**The biaxial strain in the (0001) plane at which Al2AsP (R3m) reaches the target in-plane stress**

For Al2AsP (R3m), the in-plane stress is to be brought to −4.54 GPa, within 0.40 GPa, by varying the biaxial strain in the (0001) plane. Calculations with PBEsol in VASP 6.6.1 supply the values. The accessible settings are limited to -2.4, -1.2, +1.2 and +2.4 %.

The first run, at +1.2 %, gives 1.99 GPa. So far the result is too high. It is known that more stretching needs more tensile stress. The search therefore moves to −1.2 %, which gives −2.14 GPa. By a linear estimate from the two most recent runs, the target lies at about −2.6 %. At −2.4 %, the nearest available setting, the result is −4.42 GPa. This meets the tolerance. The search is complete.

Below, the same runs appear in tabular form, earliest first.

\begin{tabular}{lr}
\hline
strain (\%) & in-plane stress (GPa) \\
\hline
1.2 & 1.99 \\
-1.2 & -2.14 \\
-2.4 & -4.42 \\
\hline
\end{tabular}